### Tuning the volume per atom of Si5C (I-4m2) through the strain along [001] under uniaxial stress

To find the strain along [001] under uniaxial stress at which Si5C (I-4m2) attains a volume per atom of 16.31 Å³, within 0.02 Å³, we performed a series of r2SCAN calculations with VASP. Since runs are possible only at -2, -1, 0, +1 and +2 %, the answer is restricted to these values.

We began at 0 %, where the calculation yields 16.46 Å³. It is known that stretching a crystal usually gives it more volume. As the current result was too high, this pointed to -1 % as the next setting, and the run there gave 16.39 Å³. The straight line defined by the last two results crosses the target at approximately -2.1 %, so the next run was made at -2 %, the nearest available setting. It yields 16.32 Å³. This is close enough to the target of 16.31 Å³ to fall within the tolerance, which ended the search.